### Determination of the pressure that yields a prescribed mean nearest-neighbour distance in CoCu2SnSe4 (Fmm2)

The pressure at which the mean nearest-neighbour distance of CoCu2SnSe4 (Fmm2) reaches 2.3528 Å, within 0.0020 Å, is sought here by calculations with PBEsol in VASP. The settings considered here are restricted to 0, 1.5, 3 and 4.5 GPa.

Starting at 0 GPa, the calculation gives 2.3702 Å. It is known that pressure usually brings the atoms closer together. With the current value too high, the calculation was therefore repeated at 1.5 GPa, which yielded 2.3536 Å. This lies within the tolerance, and the search was concluded after two runs.